In this example we search among 9 crystals of space group R3m. The goal is a minimum direct gap of 2.32 eV, within 0.10 eV. We run HSE06 calculations in VASP, one candidate after another. The structures used here were not relaxed with the same method. They were relaxed beforehand with PBE.

Before starting, look at the mean atomic mass. The table gives it for all candidates.

```
candidate	mean atomic mass (u)
CdPbTeSe	132
AlAuAsI	106
Al2Ga3As3P2	55
RbScPBr	60
AlAuAsCl	84
MgHfO3	50
RbTaO3	63
AlInSbAs	85
AlAuAsBr	95
```

Earlier results for crystals of space group R3m show a trend. Those with a higher mean atomic mass mostly have a smaller minimum direct gap. We use this to guide our choice. First we calculate AlInSbAs. The result is 0.60 eV. This result is too low. So we pick a crystal with a lower mean atomic mass. We choose Al2Ga3As3P2, whose mean atomic mass is 55 u. It gives 1.79 eV. By a straight line through the last two points, the target lies near 42 u in mean atomic mass. MgHfO3 (50 u) is nearest and gives 4.12 eV. After three runs, the search has not found the crystal it was looking for. The search rule and the results so far both point to a mean atomic mass between 50 u and 55 u. We checked the remaining candidates against this range. None of them falls inside it. For comparison, the closest result was 1.79 eV, for Al2Ga3As3P2.